Searching crystals of four elements for a chosen band gap

This search goes through 11 crystals of four elements, calculating one band gap at a time with PBE+D2 in Quantum ESPRESSO, until one comes within 0.1 eV of 1.3 eV. The crystal structures were relaxed beforehand with PBE, a different method from the one used for these calculations. The following table shows the known mean atomic mass of each candidate.

```
candidate     structure  mean atomic mass (u)
VCo2Ni2Mo            C2                  63.7
K2LiAlF6          Fm-3m                  22.6
AlGaIn2Se6           R3                  80.0
NaLiNb2O6            R3                  31.2
Ga4In2As3P3        P3m1                  68.9
Mg3Cd3Te5Se          Cm                  93.9
Al2GaAsP2          Imm2                  43.4
Al2Ga3Sb2As3      I-4m2                  73.1
Al2GaIn4Sb7         R3m                 102.5
YSc2GaN4            R3m                  38.1
ScAlIn2N4            Cm                  44.7
```

The choice of candidate is guided by earlier results for crystals of four elements, in which a higher mean atomic mass mostly came with a smaller band gap.

The first candidate is K2LiAlF6, with a band gap of 7.5 eV.

Too high. The next choice is Mg3Cd3Te5Se, with a higher mean atomic mass of 93.9 u, and it yields 1.3 eV.

With a result this close to 1.3 eV, this crystal is the answer, found after two runs.